### The share of Pt replaced by Cu at which Cd2Pt (antifluorite) attains a given density

To determine the share of Pt replaced by Cu at which Cd2Pt (antifluorite) attains a density of 10.8 g/cm³, within 0.1 g/cm³, a series of r2SCAN calculations was carried out in the unnamed code. Calculations are available only at 0, 25, 50, 75 and 100 %, so the search is confined to these settings.

At 50 %, the initial run yields 9.4 g/cm³.

The result lies below the target. To find out which way to go, a further run at 0 % was performed, which gives 10.7 g/cm³. This lies within the tolerance, and the search ended there.